For GaAlN2 (P4/mmm), we look for the biaxial strain in the (001) plane that gives a volume per atom of 8.83 Å³ (within 0.02 Å³). Calculations with PBE+D3 in VASP 6.6.1 will tell us. Runs are possible at -2.4, -1.2, 0, +1.2 and +2.4 %, and at no other setting.

We begin with a run at 0 %. It returns 8.95 Å³.

So far the value is too high. Since stretching a crystal usually gives it more volume, the search moves to -1.2 %. That run gives 8.84 Å³. This is close enough to the target of 8.83 Å³. We stop here.